I looked for a crystal among 12 crystals of space group P3m1 with a minimum optical phonon frequency of 65.88 cm⁻¹, within 7.00 cm⁻¹, calculating the minimum optical phonon frequency for one candidate at a time with AM05 in VASP.

For reference, the candidates and their volume per atom, known from earlier calculations, are:

```
candidate,volume per atom (Å³)
SiGe,21.5
AlAgTe2,26.3
In2SbAs,31.6
GaAlAs2,22.9
ScAlN2,12.3
Al2PN,14.9
LiAgF2,12.8
CdHgSeS,27.1
AlBN2,8.2
AlAgS2,17.9
AlCuTe2,27.3
SiGe3,22.3
```

For crystals of space group P3m1, earlier calculations show that the minimum optical phonon frequency mostly falls as the volume per atom rises: a larger volume per atom usually comes with a lower minimum optical phonon frequency. This guided my choice.

The first candidate is Al2PN, whose minimum optical phonon frequency comes out as 144.22 cm⁻¹.

Since the result exceeds the target, the next candidate has a larger volume per atom. I took SiGe (21.5 Å³) and obtained 63.68 cm⁻¹.

That is within the tolerance of the target, and I stopped the search at this crystal.